## A worked example: the volume per atom of Li2HfO3 (C2/m) as a function of the biaxial strain in the (001) plane

Using LDA in VASP, we will search for the biaxial strain in the (001) plane at which the volume per atom of Li2HfO3 (C2/m) comes to 10.51 Å³, allowing a deviation of 0.03 Å³. Keep in mind that runs can only be done at the following settings: 0, +1, +2 and +3 %.

To begin, a run at 0 % yields 10.11 Å³. So far the value is too low. Since stretching a crystal usually gives it more volume, the next setting should lie on the side this points to, so we try +1 %. It gives 10.28 Å³. Using a straight line through the two latest results, the estimate is about +2.4 %. The closest setting we can use is +2 %, and it yields 10.45 Å³. That moved toward the target but fell short. The next run is at +3 %, further along, and gives 10.62 Å³. The search ends without a match. The target of 10.51 Å³ lies between the results for +2 % and +3 %, which are neighbouring settings, but neither result is within the tolerance. The closer one is +2 %, with 10.45 Å³. A straight line between the two results reaches the target at about +2.4 %.

Here is a summary of all the runs, arranged in the order in which they were performed.

```
strain (%)  volume per atom (Å³)
0                          10.11
1                          10.28
2                          10.45
3                          10.62
```